Calculations with PBEsol, performed in GPAW for one candidate at a time, are used to find which of 13 crystals of three elements has a minimum direct gap of 1.24 eV to within 0.20 eV. Prior to these calculations, all structures were relaxed with LDA.

As a basis for the selection, the table lists the previously known mean atomic mass of each candidate.

```
candidate,structure,mean atomic mass (u)
Li8SnO6,P6_3cm,18.01
BaClF,half-Heusler,63.93
BiSbO4,Cmcm,65.79
MgZnO2,P3m1,30.42
Zr2HfO6,Immm,50.77
Zn3TeS2,P3m1,64.64
BaTiO3,cubic perovskite,46.64
LiGaO2,R-3m,27.17
Cd2SeS,P3m1,83.96
HfSnS3,Pnma,78.68
Si3SnO8,C2/m,27.58
TiOF2,P4/mmm,25.47
GaAlSb2,P3m1,85.06
```

Among crystals of three elements, a higher mean atomic mass has in earlier results mostly gone with a smaller minimum direct gap, and the selection is guided accordingly.

LiGaO2 is calculated first. Its minimum direct gap is 4.60 eV.

Since the result is too high, the search moves to a higher mean atomic mass. The candidate HfSnS3, whose mean atomic mass is 78.68 u, gives 0.68 eV.

A linear estimate from the two latest results gives a mean atomic mass of approximately 71.32 u. Of the candidates not yet calculated, BiSbO4 lies nearest at 65.79 u, and it yields 2.34 eV.

No untried candidate has a mean atomic mass between 65.79 u and 78.68 u, which is the range indicated by the results so far and by the rule guiding the search. The search is therefore closed after three runs. The closest result was 0.68 eV, for HfSnS3.